Locating the thickness of a film with (100) faces at which MoAs2 (C2/m) attains a given density of states near the Fermi level

We seek the thickness of a film with (100) faces at which the density of states near the Fermi level of MoAs2 (C2/m) equals 0.518 states/eV per atom to within 0.007 states/eV per atom. The calculations use PBEsol as implemented in VASP. Runs are limited to 4, 7.9, 11.9 and 15.8 Å, and no intermediate settings are available.

We begin at 7.9 Å, which gives 0.648 states/eV per atom. The value exceeds the target. Since one run alone does not indicate the direction, we try 4 Å next and obtain 0.662 states/eV per atom. The direction was wrong, so the search continues on the other side, at 11.9 Å. It yields 0.584 states/eV per atom. Moving further in the same direction, to 15.8 Å, is the next step, since the last one was right but insufficient. It gives 0.521 states/eV per atom. With this, the target of 0.518 states/eV per atom is met within the tolerance, and the search stops here.